# Finding the biaxial strain in the (001) plane that gives FePt3 (P4/mmm) the wanted density

The goal is a density of 17.73 g/cm³ for FePt3 (P4/mmm), within 0.02 g/cm³. We vary the biaxial strain in the (001) plane and calculate each setting with PBE in VASP. Only 0, +1.2, +2.4 and +3.6 % are available as settings for the runs.

The first run, at 0 %, gives 17.89 g/cm³. The current value is too high. Physics tells us that stretching a crystal usually lowers its density. On that basis we pick +2.4 % next and get 17.58 g/cm³. A straight line through the last two points meets the target at roughly +1.2 %. At +1.2 %, the nearest setting, we get 17.73 g/cm³. This lies within the tolerance, so the search stops here after three runs.